Calculations with HSE06 in VASP are used to find the strain along [110] under uniaxial stress at which GaBN2 (P-4m2) has a mean nearest-neighbour distance of 1.6996 Å, to within 0.0005 Å. No settings other than -1, 0, +1 and +2 % were considered in the runs.

At +1 %, the first run yields 1.7054 Å. The result is too high, and stretching a crystal usually moves its atoms apart. The next setting is therefore -1 %, for which 1.6998 Å is obtained. The target is thus met within the tolerance after two runs.